The task is to find the biaxial strain in the (001) plane at which LaAlO3 (I4/mcm) has a minimum direct gap of 3.725 eV, within 0.010 eV. The calculations are carried out with revTPSS in VASP. Structural relaxation was done beforehand, with PBE. Calculations can only be run at the following settings: 0, +1, +2 and +3 %.

We start at 0 %, which gives 3.609 eV.

At the extreme setting the value is too low. With no setting further out to try, the search has to continue on the opposite side, and +2 % is the next candidate. Its result is 3.793 eV.

A straight line through the last two runs reaches the target at about +1.3 %. The nearest available setting is +1 %, which gives 3.720 eV.

This is within the tolerance, so the search stops here.

The runs discussed so far are summarised below, in the order in which they were performed.

```
strain (%)  minimum direct gap (eV)
0                             3.609
2                             3.793
1                             3.720
```